Using MACE-MPA-0 in MACE, we calculate the Debye temperature of 11 crystals of space group P4/mmm one by one until we find a Debye temperature of 561.87 K within 10.00 K.

Below is the mean atomic mass of each candidate, known before the search starts.

```
candidate	mean atomic mass (u)
Sr3Ru2SnO9	48.5
Ta5CoMo4	134.7
Zr2TaAlW4	140.7
Ca2TiRuO6	32.5
TaIr2Mo	165.3
SrHfAl2O6	41.6
Ba3HfPb2O9	76.6
RbKSb2O6	46.4
Ba2CaSn3O9	54.3
BaSrHfSnO6	61.8
Nb2PtRu	120.5
```

What we know from crystals of space group P4/mmm is that a higher mean atomic mass tends to come with a lower Debye temperature. The choice of candidates follows from this. Starting with Sr3Ru2SnO9, we find a Debye temperature of 472.34 K. The result is below target, so SrHfAl2O6, with a lower mean atomic mass of 41.6 u, is next. It gives 608.09 K. The value exceeds the target, so RbKSb2O6, with a higher mean atomic mass of 46.4 u, comes next and gives 561.81 K. That makes it the crystal we set out to find.